At which biaxial strain in the (001) plane does the band gap of Ru2Ge3 (P-4c2) come to 0.307 eV, within 0.010 eV? We answer this with mBJ runs in VASP 6.6.1. We take structures that were relaxed beforehand with r2SCAN, not with the method of these calculations. The setup allows runs at -0.75, 0, +0.75 and +1.5 % and at no other settings.

We start at +0.75 % and get 0.277 eV.

That is too low, and one run does not show which way to go. A second run at 0 % gives 0.330 eV. Between the neighbouring settings 0 % and +0.75 %, the result passes 0.307 eV, but neither run lands within the tolerance. The closest setting is 0 % with 0.330 eV. A linear estimate places the target at roughly +0.33 %.